The task is to find the strain along [0001] under uniaxial stress at which the volume per atom of TlFe3Te3 (P6_3/m) reaches 24.09 Å³, within 0.01 Å³. CHGNet 0.3.0 calculations in the chgnet package provide the answer. The setup permits calculations at 0, +0.8, +1.6 and +2.4 % and at no other settings.

At 0 %, the first run yields 23.93 Å³. The current result is too low, and stretching a crystal usually gives it more volume. The search therefore tries +1.6 % next and obtains 24.02 Å³. From the last two runs, a linear estimate gives about +2.84 %. The closest setting is +2.4 %, and it gives 24.08 Å³. That result meets the tolerance, and the search ends after three runs.